The aim is to identify which of 8 crystals of space group Amm2 has a maximum zone-centre phonon frequency without LO shift of 421 cm⁻¹ within 40 cm⁻¹. Candidates are calculated one after another with PET-OMAD-S+D3(BJ) in UPET.

The candidates are listed below together with their mean atomic mass, which is known beforehand.

```
candidate   mean atomic mass (u)
MgZnCd2Se4                    79
Al2GaB3N6                     20
Sc2Al3GaN6                    27
ScB7N8                        15
AlGa3BiAs3                    84
Al4As3P                       45
AlGa3SbAs3                    73
Al4AsP3                       34
```

Among crystals of space group Amm2, earlier results show that the maximum zone-centre phonon frequency without LO shift is mostly lower where the mean atomic mass is higher. The candidates are chosen with this in mind.

The search starts with MgZnCd2Se4, which gives 308 cm⁻¹. This result is below the target, so a crystal with a lower mean atomic mass is taken next: AlGa3SbAs3, whose mean atomic mass is 73 u. It gives 341 cm⁻¹. The last result falls short of the target. A candidate with a lower mean atomic mass is therefore calculated: Al4As3P (45 u), which yields 412 cm⁻¹. The search ends here, since this crystal reaches the target of 421 cm⁻¹ within the tolerance after three runs.